Among 8 crystals of space group Cmmm, we look for a product of resistivity and mean free path of 18.37 ×10⁻¹⁶ Ω m², within 0.40 ×10⁻¹⁶ Ω m². Calculations with r2SCAN in VASP test the candidates one after another.

Below is the volume per atom of each candidate, taken from earlier calculations.

| candidate | volume per atom (Å³) |
|---|---|
| Hf2TaN | 16.138 |
| NbW | 16.785 |
| CrMo | 13.633 |
| CuRuMo2 | 14.136 |
| HfTi2N | 14.811 |
| HfW2N | 14.611 |
| ZrHf2N | 17.580 |
| Ta2CuRu | 15.355 |

Earlier results for crystals of space group Cmmm show a trend. Those with a larger volume per atom mostly have a larger product of resistivity and mean free path. This guides the choice.

Candidate one is CuRuMo2. Its calculated product of resistivity and mean free path is 8.12 ×10⁻¹⁶ Ω m². Too low. We move to a larger volume per atom and pick NbW (16.785 Å³). The result is 6.96 ×10⁻¹⁶ Ω m². For NbW, the value went the wrong way. So volume per atom alone does not decide the result. We continue. As the last result is too low, we move to ZrHf2N, whose volume per atom is larger at 17.580 Å³, and obtain 18.17 ×10⁻¹⁶ Ω m². The result matches 18.37 ×10⁻¹⁶ Ω m² within the tolerance. The search among the crystals stops here.